## Search of crystals of space group Cc for a specified value of band gap

The aim is to identify which of 10 crystals of space group Cc has a band gap of 0.71 eV, within 0.07 eV. The band gap is calculated for one candidate at a time, using PBE+D3(BJ) in CP2K. The table below gives the known mean atomic mass of every candidate.

| candidate | mean atomic mass (u) |
|---|---|
| SrSeS | 66.22 |
| Al2S3 | 30.03 |
| Cu2GeSe3 | 72.77 |
| In5AsP3N | 75.60 |
| AlAgSeS | 61.47 |
| Ga2S3 | 47.13 |
| Cd2SeS | 83.96 |
| Cd3Se2S | 87.87 |
| In2S3 | 65.16 |
| Ga2Se3 | 75.27 |

Earlier results for crystals of space group Cc show that those with a higher mean atomic mass mostly have a smaller band gap. This relation is used to guide the choice of candidates.

For Ga2Se3, the first crystal considered, the calculation gives 1.00 eV. Being above the target, this result points to a crystal with a higher mean atomic mass. Cd2SeS, whose mean atomic mass is 83.96 u, gives 0.79 eV. A straight line through the last two results places the target at a mean atomic mass of about 87.27 u. Of the remaining candidates, Cd3Se2S comes closest, at 87.87 u, and gives 0.70 eV. This crystal meets the criterion, and no further candidates need to be examined.